Calculations with MACE-MPA-0+D3(BJ) in MACE 0.3.16 are used to answer one question: at which biaxial strain in the (11-20) plane does Mg2TeS (P3m1) reach a strain normal to the plane of 2.2 %, within 0.2 %? The choice is restricted. Runs are possible at -2, -1, +1 and +2 %, and not at values in between.

A first calculation at -1 % gives 1.1 %.

Here the result is too low. Since a crystal that is stretched in a plane usually gets thinner across it, we can tell where to look rather than guess. The next run uses -2 %, and it yields 2.2 %.

That is close enough to 2.2 %, and we can stop here.